## Adjusting shear strain between [1-100] and [0001] to set the mean nearest-neighbour distance of Ge (P6_3/mmc)

The question is at which shear strain between [1-100] and [0001] the mean nearest-neighbour distance of Ge (P6_3/mmc) equals 2.4450 Å, to within 0.0006 Å. It is answered by Tersoff calculations carried out in LAMMPS 22 Jul 2025. Runs are available only at the following settings: 0, +1.5, +3 and +4.5 %.

The first run is made at 0 % and gives 2.4495 Å. Run 1 was made at an extreme setting, and its result was too high. The search therefore continues on one side only, with +1.5 %. Result: 2.4453 Å. The result agrees with the target of 2.4450 Å within the tolerance. The search is complete after two runs.